Task: find the biaxial strain in the (001) plane that brings the mean nearest-neighbour distance of SiGeSn2O8 (P2/m) to 1.9039 Å (tolerance 0.0006 Å). Method: PBE, program: the unnamed code. The set of settings for which results can be obtained is limited to 0, +0.75, +1.5 and +2.25 %.

At 0 %, the first run yields 1.9007 Å. The current result is too low. It is known that stretching a crystal usually moves its atoms apart. The search therefore moves to +0.75 %, which yields 1.9043 Å. The deviation from the target 1.9039 Å is within the tolerance. The search ends here.